Adjusting thickness of a film with (110) faces to reach a given surface energy in RuSi (CsCl type)

Goal: a surface energy of 1.791 J/m² for RuSi (CsCl type), within 0.008 J/m², set by thickness of a film with (110) faces. All runs are PBE calculations in VASP. Permitted settings for the runs are 4.2, 6.2, 8.3 and 10.4 Å. Intermediate values are not available.

The first run, at 10.4 Å, gives 1.627 J/m². The opening run at the end of the available range fell short of the target. With one side excluded, 6.2 Å is tried next. It gives 1.688 J/m². Right direction, too short a step. At 4.2 Å the result is 1.788 J/m². The result lies within the tolerance, and no further runs are needed.